At which strain along [110] under uniaxial stress does the volume per atom of Si5GeN8 (I-4) reach 9.667 Å³, within 0.007 Å³? Calculations with PET-MAD-S 1.6 in UPET 0.3.1 are used to find it. Runs are possible at -3, -2, -1 and 0 % only.

At 0 %, the result is 9.814 Å³.

The result so far is too high, and stretching a crystal usually gives it more volume. This points to -1 %. Result: 9.766 Å³.

The last two results, joined by a straight line, reach the target at about -3.1 %. At -3 %, the nearest available setting, the result is 9.670 Å³.

This matches the target within tolerance. Three runs in total.